Problem: find the biaxial strain in the (001) plane for which the density of Si3Ge3N8 (Imm2) is 5.272 g/cm³, within 0.010 g/cm³. Method: calculations with PET-OMAD-S, carried out in UPET. The available settings are -2, -1, 0, +1 and +2 %, and no other values can be run.

Starting at 0 %, we obtain 5.398 g/cm³. It is known that stretching a crystal usually lowers its density. Since the value so far is too high, this points the search toward +2 %, and that setting gives 5.266 g/cm³. That result is close enough to 5.272 g/cm³, and the search stops after two runs. The exact value of 5.272 g/cm³ would lie at about +1.91 %, by interpolation between the runs.